# Search over biaxial strain in the (100) plane for a chosen minimum direct gap of Al4Te2SeS (Pm)

The minimum direct gap of Al4Te2SeS (Pm) depends on the biaxial strain in the (100) plane, and TASK runs in GPAW are used to find where it reaches 2.44 eV, within 0.01 eV. Before these calculations, all structures had been relaxed with PBE. Only the settings -0.5, 0, +0.5 and +1 % are supported for runs.

The first run, at -0.5 %, gives 2.50 eV. With the first run at an end of the range and its value too high, only one direction is left to explore. The workflow continues with 0 %: 2.47 eV.

The last two runs define a straight line that meets the target at about +0.50 %. The nearest possible setting, +0.5 %, yields 2.44 eV. This value is close enough to the target, and the search stops here.